The share of Al replaced by Ga at which the formation energy of ThAlRh (P-62m) reaches -0.893 eV/atom, within 0.001 eV/atom, is determined from calculations with PBEsol in the unnamed plane-wave code. Runs are possible at 0, 33.3, 66.7 and 100 % only, and no other settings were considered.

The first calculation, at 0 %, gives -0.882 eV/atom. Since the value at the extreme setting used first was too high, the search was continued on the only remaining side, with 66.7 %. A value of -0.900 eV/atom was obtained. Assuming a linear dependence between the last two points, the target would be reached at about 41 %. At 33.3 %, the nearest setting available, -0.893 eV/atom is obtained. This is within the tolerance of the target, -0.893 eV/atom, and the search was ended after three runs.

A complete list of the runs, arranged in the sequence in which they were carried out, is given in the table below.

| share replaced (%) | formation energy (eV/atom) |
|---|---|
| 0 | -0.882 |
| 66.7 | -0.900 |
| 33.3 | -0.893 |